## Finding a crystal with a given density among crystals that contain tungsten

Using PET-OMat-S in UPET, we calculate the density of 11 crystals that contain tungsten one at a time until we find one that reaches 15.38 g/cm³ within 0.30 g/cm³.

As a guide, the following table gives the known mean atomic mass of each candidate.

```
candidate  structure  mean atomic mass (u)
Ta2W3MoN6       P3m1                  91.1
Nb2IrWO8        Cmm2                  57.5
TaWN2            P-6                  98.2
ZrWO5           I4mm                  50.7
TaW2Mo          C2/c                 161.1
TaCoW           P3m1                 141.2
HfNbWC3         P3m1                  81.9
MnFeW2        P4/mmm                 119.6
BaW2O6         P-31m                  66.8
NbW3C4          Imm2                  86.6
CrWP2           P3m1                  74.4
```

For crystals that contain tungsten, earlier results suggest that the mean atomic mass and the density tend to rise together: a higher mean atomic mass mostly comes with a higher density. This helps us choose among the candidates. Our first choice is MnFeW2, for which we obtain 14.65 g/cm³. As the last result is too low, we pick TaCoW, whose mean atomic mass of 141.2 u is higher, and find 15.44 g/cm³. Since this is within the tolerance of the target, this crystal is the one we were looking for.